Calculations with CP2K 2026.2, using optB88-vdW, are performed candidate by candidate in order to find which of 14 crystals of four elements has an effective hole mass of 0.56 mₑ, within 0.05 mₑ.

From earlier work, the band gap is available for each of the candidates, and is collected in the following table.

| candidate | structure | band gap (eV) |
|---|---|---|
| Pb5Te2SeS2 | I4mm | 0.75 |
| YSc2AlN4 | Pmmm | 0.31 |
| Tl2SnPbI6 | P4/m | 1.19 |
| Sc2AlInN4 | P3m1 | 1.91 |
| PtSn3Se3S5 | Pm | 0.32 |
| K2GaInS4 | I-4 | 1.95 |
| Ca2CdSnF8 | P4mm | 2.51 |
| AgBiNF | P3m1 | 1.02 |
| Ti3Br4Cl2F6 | C2/m | 0.57 |
| YScAlN3 | Imm2 | 0.64 |
| Ge3SnSe2S2 | Pm | 1.02 |
| Mg3ZnSi4N8 | P1 | 3.63 |
| AlInAsP | P3m1 | 0.49 |
| AlB3P2N2 | Pmm2 | 0.60 |

For crystals of four elements, previous results indicate that the effective hole mass tends to be larger when the band gap is larger. This tendency informs which candidate is tried.

First in line is Mg3ZnSi4N8, with a calculated effective hole mass of 1.18 mₑ.

Being too high, the result points towards a smaller band gap. The choice falls on Ca2CdSnF8 (2.51 eV), which gives 4.87 mₑ.

That Ca2CdSnF8 moves the result away from the target indicates that the band gap is only a partial guide. The search is continued. The next candidate, PtSn3Se3S5, has a smaller band gap, namely 0.32 eV, since the last result was too high. Its value is 0.55 mₑ.

This is the crystal that was sought, and the search ends after three runs.